**Finding the biaxial strain in the (001) plane that gives W2MoSi6 (C222) a desired mean nearest-neighbour distance**

We want to find the biaxial strain in the (001) plane at which W2MoSi6 (C222) has a mean nearest-neighbour distance of 2.582 Å, to within 0.001 Å, using PBE calculations in SIESTA. Calculations are available only at the following settings: -1, -0.5, 0, +0.5 and +1 %.

We begin at 0 % and obtain 2.577 Å. This is too low, and from one run alone we cannot tell which way to go. A second run at +1 % gives 2.572 Å. A linear estimate from the last two points puts the target near -1.00 %, so we run at -1 %, the closest setting, and obtain 2.582 Å. At -1 % we obtain 2.582 Å, which meets the target. The search needed three runs.